We want the biaxial strain in the (0001) plane at which Al3GaO6 (R-3) has a strain normal to the plane of 1.1 %. A tolerance of 0.1 % is allowed. The runs use PET-MAD-S 1.6 in UPET 0.3.1. Only -2, -1, +1 and +2 % can be used as settings.

The search begins at +1 %, where the value is -0.5 %. The value so far is too low. Since a crystal that is stretched in a plane usually gets thinner across it, the next setting is -1 %. It gives 0.5 %. The linear estimate from the last two runs is about -2.2 %. We take -2 %, the closest available setting. The result is 1.1 %. This is within the tolerance. The search ends after three runs.

Below are all the runs from above. They appear in the order in which they were made.

<table>
<tr><th>strain (%)</th><th>normal strain (%)</th></tr>
<tr><td>1</td><td>-0.5</td></tr>
<tr><td>-1</td><td>0.5</td></tr>
<tr><td>-2</td><td>1.1</td></tr>
</table>